An electron affinity of 4.08 eV, to within 0.06 eV, is wanted from among 13 films that contain cadmium. The electron affinity is worked out in SIESTA with PBE+D3, one crystal at a time. Crystal structures were relaxed with PBEsol before these calculations.

Values of band gap for the candidates come from earlier calculations and are given below.

\begin{tabular}{lrrr}
\hline
candidate & crystal structure & film & band gap (eV) \\
\hline
Cd5Te4S(11-20) & R3m & 4.5 Å & 2.310 \\
CdO(100) & P4\_2/mnm & 9.2 Å & 0.469 \\
Cd2HgF6(100) & Immm & 3.8 Å & 2.768 \\
Mg2Cd2HgS5(11-20) & R3m & 8.2 Å & 2.074 \\
Mg4CdO5(010) & Immm & 6.5 Å & 2.309 \\
CdTe(10-10) & P3\_121 & 9.1 Å & 0.709 \\
MgZn2CdO4(11-20) & P3m1 & 6.6 Å & 1.611 \\
MgCd4Se4S(100) & Imm2 & 6.4 Å & 1.727 \\
MgCdTeS(11-20) & P3m1 & 6.5 Å & 2.265 \\
AlInCdO4(11-20) & R3m & 5.0 Å & 0.993 \\
ZnCd3Se2S2(11-20) & R3m & 10.3 Å & 1.750 \\
MgZn2Cd2Te5(010) & Imm2 & 6.7 Å & 1.795 \\
ZnCdNCl(11-20) & R3m & 5.2 Å & 1.020 \\
\hline
\end{tabular}

Earlier results suggest a rule for films that contain cadmium. Those with a larger band gap mostly show a smaller electron affinity, and the next candidate is picked accordingly.

For MgCdTeS(11-20), the first candidate, the electron affinity is 3.37 eV. That is too low, so next comes a crystal with a smaller band gap: MgZn2CdO4(11-20), at 1.611 eV. It gives 4.02 eV. That result meets the target of 4.08 eV, and the search stops after two runs.